### Finding the pressure that gives Mg2SiGeN4 (Pc) a chosen lattice parameter c

Which pressure gives Mg2SiGeN4 (Pc) a lattice parameter c of 8.2054 Å, within 0.0070 Å? We find out by calculation with PBEsol in VASP 6.6.1. Runs are available only at 0, 2.5, 5 and 10 GPa.

We begin at 0 GPa. The result is 8.2750 Å. So far the value is too high. We know that pressure usually shortens the lattice parameters. The search therefore moves to 2.5 GPa. The result is 8.2376 Å.

Draw a straight line through the last two results. It meets the target near 4.7 GPa. We run the nearest setting, 5 GPa, and get 8.2028 Å. This meets the target within the tolerance. The search took three runs.